I wanted to find the biaxial strain in the (001) plane at which Al4Bi2O9 (Pbam) has a strain normal to the plane of 0.5 % (tolerance 0.1 %), so I ran UPET 0.3.1 with PET-MAD-S 1.6 at several settings. Runs are possible only at -2, -1, +1 and +2 %.

My first run, at +2 %, gave −0.9 %.
The last result was too low, and since a crystal that is stretched in a plane usually gets thinner across it, −1 % was the sensible next setting. That run gave 0.5 %.
That falls within the tolerance, so I did not need further runs. It took two runs in all.